## Matching a required Debye temperature within crystals that contain calcium

The search covers 16 crystals that contain calcium, and ends when a candidate with a Debye temperature of 427 K, within 10 K, is found. Each PET-OMat-S calculation is done in UPET 0.3.1. Earlier calculations give the following mean nearest-neighbour distance for the candidates:

| candidate | structure | mean nearest-neighbour distance (Å) |
|---|---|---|
| Ca3GeN | Pm-3m | 2.611 |
| CaZnCd2O4 | P3m1 | 2.141 |
| SrCaH4 | Pmn2_1 | 2.359 |
| Na3CaYSe4 | P-43m | 2.827 |
| Ca3SiN | Pm-3m | 2.602 |
| CaAl2 | cubic Laves | 2.998 |
| CaMgAsCl | Pmm2 | 2.654 |
| Ca3SeC | Pm-3m | 2.680 |
| CaCuBi | half-Heusler | 2.903 |
| Ca2AuGe | Amm2 | 3.007 |
| CaZn4Pd | Cmmm | 2.711 |
| Sr2CaMgCu4As4 | C2/m | 2.643 |
| SrCaTi2O6 | Fm-3m | 2.120 |
| Ca2NiMoO6 | Fm-3m | 2.088 |
| Ca2TiVO6 | P4/mmm | 2.088 |
| Ca3GeP | Pm-3m | 2.919 |

The choice is guided by earlier results for crystals that contain calcium: in these, the Debye temperature is mostly lower where the mean nearest-neighbour distance is larger. The first calculation, for Ca3SiN, gives a Debye temperature of 473 K. The value is above the target. The next candidate has a larger mean nearest-neighbour distance: Ca3SeC, at 2.680 Å, which gives 432 K. This is the crystal being sought, so the search ends here.